### Tuning the density of Al6CoRhRu4 (P4mm) by biaxial strain in the (001) plane

For Al6CoRhRu4 (P4mm), the biaxial strain in the (001) plane is sought at which the density equals 7.69 g/cm³ to within 0.01 g/cm³. The runs are done with PBEsol in VASP 6.6.1. Runs are available only at 0, +0.75, +1.5 and +2.25 %.

At 0 %, the first result is 7.83 g/cm³. It is known that stretching a crystal usually lowers its density. The value so far being too high, +0.75 % was chosen next and gave 7.76 g/cm³. A linear estimate from the last two results puts the target near +1.50 %. The closest setting is +1.5 %, which gives 7.68 g/cm³. The target of 7.69 g/cm³ is met within the tolerance, and the search is complete.